The target is a minimum direct gap of 0.665 eV for Na2Zn2SeC (P4mm), within 0.004 eV. We calculate with PBEsol in GPAW 26.7.0 to locate the strain along [110] under uniaxial stress that gives it. Runs are available at -1.5, 0, +1.5 and +3 % and at no other setting.

A first calculation at +1.5 % gives 0.638 eV. Since the value falls short of the target and one run gives no direction, we add a run at +3 %. It returns 0.607 eV. A straight line through the two latest points meets the target near +0.2 %. At 0 %, the closest available setting, we obtain 0.666 eV. With this the search reaches 0.665 eV within the tolerance and stops.